Here the search runs over 8 crystals that contain hafnium. The aim is a density of states near the Fermi level of 0.404 states/eV per atom, within 0.007 states/eV per atom, and each candidate is calculated separately with vdW-DF-cx in SIESTA. The geometry of each crystal comes from an earlier relaxation with PBEsol, which is a different method from the one used here.

What we know in advance is the mean atomic mass of each candidate, shown in the table below.

| candidate | mean atomic mass (u) |
|---|---|
| ZrHfSi2 (P2_1/m) | 81 |
| HfNbPb2O6 (R3m) | 78 |
| ZrHfN2 (P-6m2) | 74 |
| HfV (WC type) | 115 |
| Hf2VCN2 (P3m1) | 75 |
| HfTiC2 (R-3m) | 63 |
| HfTaSi2 (P2_1/m) | 104 |
| HfTaC2 (R-3m) | 96 |

The choice is guided by what earlier results show for crystals that contain hafnium: a higher mean atomic mass usually comes with a higher density of states near the Fermi level.

For HfTaC2, the first candidate, the calculation gives a density of states near the Fermi level of 0.277 states/eV per atom. This is too low, so the next candidate should have a higher mean atomic mass: HfTaSi2, with a mean atomic mass of 104 u. It gives 0.408 states/eV per atom. This crystal satisfies the search, which ends here after two runs.